The aim is to identify the strain along [100] under uniaxial stress for which Si5Sn3 (Cmm2) exhibits a transverse strain of -0.5 % within 0.1 %. The calculations employ LDA as implemented in CP2K 2026.2. Calculations could be carried out only at -2, -1, +1 and +2 %.

A first calculation is made at -1 %, giving 0.2 %. The value obtained so far is too high. Since a crystal that is stretched in one direction usually shrinks across it, the next run used +1 %, which gave -0.2 %. A linear estimate based on the last two runs places the target near +2.5 %. The closest available setting is +2 %, which yields -0.5 %. This falls within the tolerance, and the search is accordingly concluded.